Which share of Sc replaced by Al brings the lattice parameter a of YSc4N5 (Immm) to 2.96 Å, within 0.01 Å, can be answered with PBEsol calculations in VASP, and that is what was done here. Only 0, 25, 50, 75 and 100 % are available as settings for the runs.

The first run, at 0 %, gives 3.21 Å.

The first run used the setting at the very end of the range, and its result was too high, so the search continued with the settings on the only side left, beginning with 50 %. It gave 3.10 Å.

Continuing in the same direction to 100 %, since the previous step did not go far enough, gives 2.95 Å.

This is close enough to 2.96 Å: 100 % gives 2.95 Å, found in three runs.

Between the runs, an interpolation puts the exact value of 2.96 Å at roughly 96.7 %.